## Identification of a crystal with a given net spin moment per atom from among crystals that contain platinum

From 9 crystals that contain platinum, a crystal is to be identified whose net spin moment per atom is 2.19 μB, within 0.07 μB. The net spin moment per atom is obtained one candidate at a time from optB88-vdW calculations in SIESTA. All calculations use crystal structures that had previously been relaxed with PBE. The table below lists the density of states near the Fermi level of each candidate, as obtained in earlier calculations.

| candidate | DOS within 0.2 eV of the Fermi level (states/eV per atom) |
|---|---|
| NiPt (R-3m) | 1.52 |
| MnCo2Pt (P4mm) | 1.23 |
| Co2Ni2PdPt3 (Pmm2) | 1.46 |
| Ni5Pt (P2/m) | 1.68 |
| Fe7Pt (Cmmm) | 0.90 |
| Fe3Pt (P2/m) | 0.73 |
| FePt3 (Cu3Au type) | 1.10 |
| CoPt (R-3m) | 1.12 |
| Ni3Pt (P2/m) | 1.41 |

The choice is guided by earlier results for crystals that contain platinum: where the density of states near the Fermi level is higher, the net spin moment per atom mostly takes a smaller value.

The search begins with FePt3. Its net spin moment per atom is calculated to be 1.05 μB.

The value is too low. Taking Fe3Pt next, whose density of states near the Fermi level is 0.73 states/eV per atom and thus lower, gives 2.15 μB.

With 2.15 μB, Fe3Pt meets the target of 2.19 μB. In total, two runs were needed.